To find a crystal among 8 crystals that contain boron whose minimum direct gap is 0.92 eV, within 0.10 eV, we run RPBE calculations in GPAW 26.7.0 for one candidate at a time. We already know the mean atomic mass of every candidate, as the table below shows.

| candidate | structure | mean atomic mass (u) |
|---|---|---|
| AlBP2 | P3m1 | 24.93 |
| ScBO3 | R-3c | 20.75 |
| InB2N3 | Cm | 29.74 |
| K2ZrAlBO6 | R3m | 27.56 |
| BP | wurtzite | 20.89 |
| ZrAlAg2BO6 | R3m | 40.07 |
| AlB3N4 | P-43m | 14.43 |
| B2SbAs | P-4m2 | 54.58 |

The choice is guided by a trend seen in earlier results for crystals that contain boron: a higher mean atomic mass mostly comes with a smaller minimum direct gap.

1. Starting with ScBO3, we obtain 4.13 eV.
2. The result is too high. Following the rule of thumb, we pick B2SbAs, which has a higher mean atomic mass of 54.58 u, and obtain 0.96 eV.

That settles the search: this crystal is the one that was looked for.